Which of 12 crystals of three elements has a longitudinal speed of sound of 3.421 km/s, within 0.100 km/s? We calculate the longitudinal speed of sound for one candidate at a time, with r2SCAN+D3(BJ) in VASP 6.6.1.

We already have the mean atomic mass for all of them, as listed below.

| candidate | structure | mean atomic mass (u) |
|---|---|---|
| BaSnO3 | cubic perovskite | 61 |
| SrCaH4 | P4/mmm | 22 |
| PdTeSe | P3m1 | 104 |
| HgCdSe2 | P-4m2 | 118 |
| CdSnAs2 | I-42d | 95 |
| Cd2TeS | P-4m2 | 96 |
| Al4As3P | P-43m | 45 |
| Mg4Te3Se | Pmm2 | 70 |
| Al4Sb3As | P-43m | 69 |
| CdHgS2 | P-4m2 | 94 |
| HgCdTe2 | P-4m2 | 142 |
| In2AsP | P-4m2 | 84 |

In earlier results for crystals of three elements, the longitudinal speed of sound mostly falls as the mean atomic mass rises, so a higher mean atomic mass points to a lower longitudinal speed of sound. This guides our choice.

The calculation for CdSnAs2, the first candidate, gives 4.045 km/s. This lies above the target. A crystal with a higher mean atomic mass comes next, namely PdTeSe (104 u), and the result is 3.454 km/s. That is close enough to the target of 3.421 km/s, so this crystal is the answer.